Calculations with LDA in CP2K 2026.2 are carried out at several values of the pressure until the mean nearest-neighbour distance of SnTe (rock salt) lies within 0.002 Å of 3.085 Å. Results can be obtained at 0, 0.5, 1, 1.5 and 2 GPa and at no other setting.

The search begins at 1 GPa, which gives 3.104 Å. The value so far is too high. Since pressure usually brings the atoms closer together, the next setting is 1.5 GPa, which gives 3.095 Å. A straight line through the last two runs reaches the target at about 2.06 GPa. The nearest available setting, 2 GPa, gives 3.086 Å. The result meets the target within the tolerance, and the search stops here, after three runs.